At which strain along [001] under uniaxial stress does Al2GaSb3 (I-4m2) reach a volume per atom of 29.039 Å³, within 0.010 Å³? I worked this out with PBEsol calculations in VASP 6.6.1. Keep in mind that the calculations can only be done at -1, -0.5, 0, +0.5 and +1 %.

Starting at 0 %, the calculation gave 29.092 Å³.

With the current value too high, and given that stretching a crystal usually gives it more volume, the sensible next step was -0.5 %. It produced 29.043 Å³.

With that, the target of 29.039 Å³ is met within the tolerance, and the search is done.